Target: minimum direct gap of 0.916 eV, within 0.200 eV, among 9 crystals of space group Immm. Method GLLB-SC, program GPAW 26.7.0, one candidate per run. The crystal structures had been relaxed beforehand with r2SCAN. The mean atomic mass, already known, is listed for each candidate:

| candidate | mean atomic mass (u) |
|---|---|
| ZrTiGe2O8 | 34 |
| HfTi3O8 | 38 |
| CsO | 74 |
| MgZn3F8 | 31 |
| Ba5Se4S | 103 |
| Ge2SnTe3 | 108 |
| Ge2PbTe3 | 123 |
| ZrHf2TiO8 | 52 |
| Sr2PdO3 | 55 |

For crystals of space group Immm, a higher mean atomic mass has mostly been found together with a smaller minimum direct gap in earlier results. The next candidate was selected on this basis.

The first candidate is CsO. Its minimum direct gap comes out as 4.756 eV.

Above target, hence a candidate with a higher mean atomic mass: Ge2PbTe3 (mean atomic mass 123 u) gives 0.950 eV.

With this result the search ends, since this crystal is the one being looked for.